Crystals of space group Cmmm screened for a target volume per atom

Which of the 12 crystals of space group Cmmm reaches a volume per atom of 20.54 Å³, within 0.60 Å³? The candidates are calculated in turn with PBE+D3(BJ), using GPAW 26.7.0. For all candidates, the mean atomic mass is known in advance:

```
candidate	mean atomic mass (u)
GaAuF4	57.1
GaAuBr4	97.7
TaAsF8	40.8
OsI2F2	96.4
TiBr2Cl2	55.7
GaAuCl4	68.1
VF4	25.4
AlCuBr4	68.4
MgZnO2	30.4
OsI2Br2	120.8
AlCuCl4	38.7
TiSiN2F2	23.7
```

Since earlier results for crystals of space group Cmmm show that a higher mean atomic mass mostly comes with a larger volume per atom, the candidates are chosen with this in mind.

The calculation for AlCuBr4, the first candidate, yields 24.61 Å³.

Too high. We move to a lower mean atomic mass and take TiBr2Cl2, whose mean atomic mass is 55.7 u. The result is 35.04 Å³.

This departs from the rule of thumb: TiBr2Cl2 lies further from the target. The mean atomic mass is thus not the only factor, and the search proceeds. Since the value lies above the target, TiSiN2F2 follows, with its lower mean atomic mass of 23.7 u. It yields 10.87 Å³.

A linear estimate from the last two results suggests a mean atomic mass of about 36.5 u. The closest remaining candidate is AlCuCl4, at 38.7 u, which yields 20.46 Å³.

This crystal is therefore the one that was sought, and the search ends here.